Using PBEsol in VASP, we look for the biaxial strain in the (010) plane at which the volume per atom of Zn6CdO7 (Imm2) equals 12.478 Å³ to within 0.010 Å³. Keep in mind that calculations are available only at 0, +0.8, +1.6 and +2.4 %, so the answer has to be one of these settings.

We start at 0 % and obtain 12.377 Å³. So far the result is too low. Recall that stretching a crystal usually gives it more volume. Following that, we try +0.8 % next and obtain 12.474 Å³. The result lies within the tolerance, and we are done.